A target formation energy among crystals that contain tantalum

Which of 11 crystals that contain tantalum has a formation energy of -1.508 eV/atom, to within 0.050 eV/atom? We calculate the formation energy with LDA in GPAW, one candidate at a time.

For reference, the table below lists the mean nearest-neighbour distance of every candidate, taken from earlier calculations.

```
candidate      structure  mean nearest-neighbour distance (Å)
TiTaRh6            Fm-3m                               2.6881
TaAl           CsCl type                               2.7457
Ti2TaRu3          P4/mmm                               2.6328
TaNbVN3             P3m1                               2.1316
TaNb2P3            P-6m2                               2.5067
YTaC2               R-3m                               2.2756
TaNbRu2          Heusler                               2.6972
Ti5TaSi2C4         P-3m1                               2.1856
TaNb5               P2/m                               2.7894
TaNiSi      half-Heusler                               2.4108
Na2Ta2S5O         I4/mmm                               2.4127
```

Among crystals that contain tantalum, a larger mean nearest-neighbour distance has mostly gone together with a higher formation energy in earlier results, and we use this to choose.

1. We calculate TiTaRh6 first and obtain -0.640 eV/atom.
2. To bring the value down, we pick YTaC2, whose mean nearest-neighbour distance of 2.2756 Å is smaller. This yields -0.589 eV/atom.
3. Contrary to the rule of thumb, YTaC2 takes us further from the target. The mean nearest-neighbour distance is clearly not the only factor, and the search goes on. To bring the value down, we pick TaNbVN3, whose mean nearest-neighbour distance of 2.1316 Å is smaller. This yields -1.525 eV/atom.

This result is within the tolerance of the target value, so the search stops, having needed three runs.